For AlGa2As2P (Imm2), the biaxial strain in the (010) plane giving a volume per atom of 20.5 Å³ within 0.1 Å³ is located with LDA calculations in CP2K. Results can be obtained at -3, -2, -1 and 0 % and at no intermediate or additional settings.

At 0 %, a value of 21.4 Å³ is obtained. It is known that stretching a crystal usually gives it more volume. With the current value too high, -2 % was therefore chosen next, and 20.8 Å³ was obtained. Linear estimation from the last two runs gives about -3.0 %. The run is made at -3 %, the closest available, with the result 20.5 Å³. This is within the tolerance, and the search ends.

Listed below are all of the runs mentioned, in the order in which they were performed.

```
strain (%)  volume per atom (Å³)
0                           21.4
-2                          20.8
-3                          20.5
```